# Locating a prescribed density among crystals of two elements

Which of 8 crystals of two elements has a density of 5.77 g/cm³, to within 0.20 g/cm³? To answer this, candidates are calculated one after another with r2SCAN, using VASP 6.6.1. The known values of mean atomic mass for the candidates are collected in the table below.

| candidate | mean atomic mass (u) |
|---|---|
| RuMo (CsCl type) | 99 |
| VAg3 (Cu3Au type) | 94 |
| BaSi2 (R-3m) | 64 |
| Au2S3 (Fdd2) | 98 |
| Ag3O4 (P2_1/c) | 55 |
| SnO2 (P4_2/mnm) | 50 |
| Ga2O3 (P-3m1) | 37 |
| Si2C3 (I-4m2) | 18 |

The choice among the candidates draws on earlier results for crystals of two elements, in which those with a higher mean atomic mass mostly also have a higher density.

The search started from SnO2, for which the calculated density is 6.87 g/cm³. The result lies above the target. Accordingly, Ga2O3 was selected, whose mean atomic mass of 37 u is lower. Its calculation yielded 5.86 g/cm³. This identifies the crystal sought, and no further candidates need to be examined.